Among 11 crystals that contain zirconium, I looked for one with a net spin moment per atom of 1.36 μB, within 0.06 μB. I calculated the net spin moment per atom with PBE+U in VASP, one candidate at a time. Earlier calculations give the volume per atom for all candidates. I list them below.

```
candidate              volume per atom (Å³)
Zr2CoCu2F14 (C2/m)                    14.08
LiZrFeO4 (Imma)                       12.08
Sr4ZrMn3O12 (Cmmm)                    12.48
K2ZrFe3F12 (R-3m)                     17.75
ZrTlNiF7 (Cmcm)                       15.13
NaZrCoF7 (Cmcm)                       14.14
Mg5ZrCr4O15 (Pmm2)                    12.85
SrZrV2O8 (C2/m)                       16.23
Zr2FeAuF11 (C2/m)                     15.76
Eu6Zr2Hf3S16 (I4/mmm)                 24.98
K2ZrMn3F12 (R-3m)                     18.76
```

I chose candidates using a trend from earlier results for crystals that contain zirconium. Within this group, a larger volume per atom is mostly accompanied by a larger net spin moment per atom.

1. I calculated ZrTlNiF7 first. The result was 0.20 μB.
2. That is too low, so I moved to a crystal with a larger volume per atom: Eu6Zr2Hf3S16, at 24.98 Å³. It gave 1.56 μB.
3. Since the result was too high, the next candidate needed a smaller volume per atom. I chose K2ZrMn3F12, with 18.76 Å³, and got 0.28 μB.

After three runs, I stopped the search without a match. Judging from the results so far and the rule that guided the search, the wanted crystal should have a volume per atom between 18.76 Å³ and 24.98 Å³, but none of the untried candidates lies in that range. The closest result was that of Eu6Zr2Hf3S16, at 1.56 μB.